I looked for a crystal with a mean nearest-neighbour distance of 1.9823 Å, within 0.0300 Å, among 14 crystals of three elements, working through them one at a time with PBE in the unnamed plane-wave code. For every candidate the mean atomic mass was already available, as the table below shows.

```
candidate  structure  mean atomic mass (u)
TiMnO3           R3c                    30
Li7SbO6           R3                    19
Ta7NbC8         C2/m                    91
ZnGeO2          P3m1                    43
BaTiN2         P-6m2                    53
ScGaO3           R32                    33
TiNbRu2       P4/mmm                    86
Al5InN6         P31m                    28
ZrTiN2        P4/nmm                    42
ZrP2S6        P4_2/m                    38
ScIn3C3     P6_3/mmc                    61
TiNiGe          Pnma                    60
LaMgGa         P-62m                    78
YSc4N5          R-3m                    34
```

The choice was guided by earlier results for crystals of three elements, where those with a higher mean atomic mass mostly also have a larger mean nearest-neighbour distance.

My first choice was Al5InN6, and its mean nearest-neighbour distance turned out to be 1.9204 Å. Since the result was below the target, I moved to YSc4N5, with a higher mean atomic mass of 34 u, and got 2.2876 Å. On a straight line through the previous two points the target falls at a mean atomic mass of about 29 u. Taking the nearest candidate left, TiMnO3 (30 u), gave 1.9170 Å. That is too low, so next I took a crystal with a higher mean atomic mass: ScGaO3, whose mean atomic mass is 33 u. It gave 2.0118 Å. That matches 1.9823 Å, so this crystal is the one the search was after.